Task: find the biaxial strain in its plane at which the minimum direct gap of ZrTiPtS6 (single layer) reaches 1.263 eV, within 0.005 eV. Each run calculates the minimum direct gap with PBE in VASP 6.6.1. Only the settings 0, +0.75, +1.5 and +3 % are available for runs.

Starting at 0 %, the result is 1.207 eV. The value from the first run, made at an end of the range, is too low. The settings left all lie on one side. The next run uses +1.5 % and yields 1.262 eV. This meets the target 1.263 eV within the tolerance. The search ends here, after two runs.